**Identifying a crystal with a prescribed minimum direct gap among crystals of three elements**

Among 12 crystals of three elements, one with a minimum direct gap of 0.997 eV within 0.100 eV is sought. Candidates are calculated one after the other with SCAN using GPAW 26.7.0. Structural relaxation had been carried out beforehand with PBE+D3(BJ), and the resulting structures were used without further change.

The table below gives the mean atomic mass of the candidates, known before the search begins.

| candidate | structure | mean atomic mass (u) |
|---|---|---|
| WSeS | P-6m2 | 98 |
| ZnHgCl4 | P-4m2 | 68 |
| Al2SeS | P-6m2 | 41 |
| ZrHfS4 | P2/m | 66 |
| Hf2Se3S | P-3m1 | 104 |
| LiH2N | P4_2/ncm | 6 |
| Ga2SeS | P-6m2 | 63 |
| BaSnF4 | P4/nmm | 55 |
| LiH2N | I-4 | 6 |
| In2SeS | P-6m2 | 85 |
| W4Se5S3 | P3m1 | 102 |
| LiAsO2 | P4mm | 28 |

Earlier results for crystals of three elements show that those with a higher mean atomic mass mostly have a smaller minimum direct gap. This tendency guides the choice of candidates here.

The first candidate is LiH2N (I-4), with a minimum direct gap of 4.237 eV. This value is too high, so a crystal with a higher mean atomic mass is considered next: WSeS, whose mean atomic mass is 98 u. It gives 0.949 eV. The result matches the target of 0.997 eV within the tolerance, so this crystal is identified as the one sought.